The question is which of 10 crystals of four elements has a maximum zone-centre phonon frequency without LO shift of 336 cm⁻¹, within 10 cm⁻¹. I calculated the maximum zone-centre phonon frequency without LO shift one candidate at a time with PET-OMAD-S in UPET 0.3.1. Here is the bulk modulus for each candidate, taken from earlier calculations:

\begin{tabular}{lrr}
\hline
candidate & structure & bulk modulus (GPa) \\
\hline
Sr2AlCdHg4 & R-3m & 43 \\
Zn7CdTe2S6 & P3m1 & 64 \\
CdHg3Se2S2 & P3m1 & 53 \\
HfTa4WC6 & P3m1 & 303 \\
HgSnTeSe & R3m & 55 \\
Zn4CdSe4S & R3m & 61 \\
AlInSbAs & P3m1 & 52 \\
Mg3Cd3Se2S4 & P3m1 & 54 \\
MgCd5Te3Se3 & P3m1 & 44 \\
ZnCdHgTe3 & Cm & 43 \\
\hline
\end{tabular}

I chose the next candidate using a trend from earlier results: for crystals of four elements, a higher bulk modulus mostly means a higher maximum zone-centre phonon frequency without LO shift. For MgCd5Te3Se3, my first candidate, the maximum zone-centre phonon frequency without LO shift is 271 cm⁻¹. The value is too low, so Zn7CdTe2S6 is tried next for its higher bulk modulus of 64 GPa. It gives 334 cm⁻¹. So this crystal is the answer, after two runs.